Which of 12 crystals of space group Pmm2 has a mean nearest-neighbour distance of 2.50 Å, within 0.01 Å? The mean nearest-neighbour distance is calculated with PET-OMat-S in UPET, one candidate at a time. The mean atomic mass of each candidate is already known and is listed below.

| candidate | mean atomic mass (u) |
|---|---|
| In4Ni6AuPd | 92.90 |
| MnCoB4 | 26.19 |
| Si3Ge5 | 55.93 |
| CaCdSeS | 65.88 |
| LiZrNbAg | 74.73 |
| AlCu3 | 54.41 |
| Nb4Al6Ag3Si3 | 58.84 |
| MnFe2Ni8Pt | 69.27 |
| CoCu5AgPt | 84.95 |
| Ga2In2SbAs2P | 83.96 |
| MgCdPCl | 50.78 |
| Cu3Ag3Bi2 | 116.53 |

Among crystals of space group Pmm2, a higher mean atomic mass has mostly gone with a larger mean nearest-neighbour distance in earlier results. The choice of candidates follows this.

The calculation for Ga2In2SbAs2P, the first candidate, yields 2.54 Å.

This is too high, so a crystal with a lower mean atomic mass is next: LiZrNbAg, with 74.73 u. It gives 2.70 Å.

LiZrNbAg does not follow the expected trend, since its result lies further from the target. The mean atomic mass is not the only influence. The search is continued. To bring the value down, a candidate with a lower mean atomic mass is taken: AlCu3, at 54.41 u. The result is 2.56 Å.

The last two results, taken on a straight line, point to a mean atomic mass near 45.70 u. The next candidate is therefore MgCdPCl, at 50.78 u, which gives 2.50 Å.

The result matches the target of 2.50 Å within the tolerance. This crystal is the one looked for.